This search uses PBE+D3(BJ) in VASP to find the biaxial strain in the (0001) plane at which Ga2TeS (P-6m2) reaches a volume per atom of 25.956 Å³ within 0.050 Å³. Runs were not possible at arbitrary settings. We could use -1.5, -0.75, 0, +0.75 and +1.5 % and no others.

To start, we try 0 %, which gives 25.669 Å³.

The result so far is too low. Since stretching a crystal usually gives it more volume, the next setting should lie on the side that corrects this, so we ran +0.75 %, which gave 25.924 Å³.

The value is within the tolerance, which completes the search after two runs.